This search determines which of 13 crystals of space group I4/mmm reaches a Fermi velocity of 3.83 ×10⁵ m/s within 0.20 ×10⁵ m/s. The Fermi velocity is obtained with LDA (VWN) in FLEUR, for one candidate per run. Prior to these calculations, all structures were relaxed with PBEsol. Candidates and their known mean atomic mass:

| candidate | mean atomic mass (u) |
|---|---|
| VRh2Sn | 93.9 |
| TiH2 | 16.6 |
| WGe2 | 109.7 |
| MoGe2 | 80.4 |
| GaHg3 | 167.9 |
| NbPd3 | 103.0 |
| Co2NiAg | 71.1 |
| PtBi2 | 204.3 |
| InPd3 | 108.5 |
| Pd3Mo | 103.8 |
| ScAg2 | 86.9 |
| Rb | 85.5 |
| VPt3 | 159.0 |

Earlier results for crystals of space group I4/mmm show that those with a higher mean atomic mass mostly have a higher Fermi velocity. This guides the choice of candidates. Candidate 1: Co2NiAg. Calculated Fermi velocity: 2.50 ×10⁵ m/s. Since the value falls short of the target, the search moves to a higher mean atomic mass. VRh2Sn, at 93.9 u, gives 2.12 ×10⁵ m/s. The result for VRh2Sn moved away from the target, contrary to the rule of thumb. Mean atomic mass therefore does not determine the outcome alone. The search continues. To raise the result, WGe2 is chosen, whose mean atomic mass is higher (109.7 u). Its value is 4.69 ×10⁵ m/s. The two most recent results, on a straight line, reach the target at a mean atomic mass of approximately 104.4 u. Calculated next: Pd3Mo (103.8 u), with 3.76 ×10⁵ m/s. The value lies within the tolerance around the target of 3.83 ×10⁵ m/s, so this crystal is the one sought.